At which biaxial strain in its plane does the minimum direct gap of Sn2SeS3 (single layer) reach 1.360 eV, within 0.009 eV? PBE calculations in GPAW 26.7.0 are used to find out. Lattice parameters and atomic positions were fixed at the values from a PBEsol relaxation. Runs are available only at 0, +1, +2 and +3 %.

The search starts at 0 %, where the value is 1.236 eV. The starting run, at the edge of the range, returned a value below the target. This leaves settings on a single side. The run with +1 % follows and yields 1.290 eV.

The last two results, joined by a straight line, point to about +2.3 %. We run the nearest available setting, +2 %, and obtain 1.339 eV. Moving on in the same direction to +3 % gives 1.384 eV. Between the adjacent settings +2 % and +3 % the result crosses 1.360 eV, yet neither run is within the tolerance. Of the two, +2 % is closer, giving 1.339 eV. A linear estimate puts the crossing at about +2.5 %.